**Solution: choosing the biaxial strain in the (001) plane that gives SiSn (Cm) its wanted mean nearest-neighbour distance**

Sought is the biaxial strain in the (001) plane that brings the mean nearest-neighbour distance of SiSn (Cm) to 2.653 Å, to within 0.001 Å, as calculated with revTPSS in VASP. Runs can be done only at 0, +1, +2 and +3 %.

A first calculation at +2 % yields 2.657 Å.

The value so far is too high. Since stretching a crystal usually moves its atoms apart, the next setting is 0 %, which gives 2.650 Å.

From the last two runs, a linear estimate gives about +0.9 %. Of the settings available, +1 % is nearest: 2.654 Å.

Here the result meets the target of 2.653 Å within the tolerance, and the search is finished.

Below is a summary of all runs, kept in the order in which they were performed.

| strain (%) | mean nearest-neighbour distance (Å) |
|---|---|
| 2 | 2.657 |
| 0 | 2.650 |
| 1 | 2.654 |